### Finding the strain along [0001] under uniaxial stress that gives CoSe (NiAs type) a desired maximum zone-centre phonon frequency without LO shift

At which strain along [0001] under uniaxial stress does the maximum zone-centre phonon frequency without LO shift of CoSe (NiAs type) come to 300.14 cm⁻¹, within a tolerance of 2.00 cm⁻¹? To answer this, a series of PBEsol calculations was run in VASP. Calculations are available only at -3.6, -2.4, -1.2 and 0 %, so the answer can be given only in terms of these settings.

At 0 %, the initial run produces 251.62 cm⁻¹.

The opening run used a setting at the limit of the range, and its value turned out to be too low. This left only one side of the range open, so the search moved on to -2.4 %, where the value was 283.97 cm⁻¹.

A linear estimate based on the last two runs puts the target near -3.6 %. Since the closest setting available is -3.6 %, the run is made there, with a result of 300.12 cm⁻¹.

With this value inside the tolerance, the search is complete, having taken three runs in total.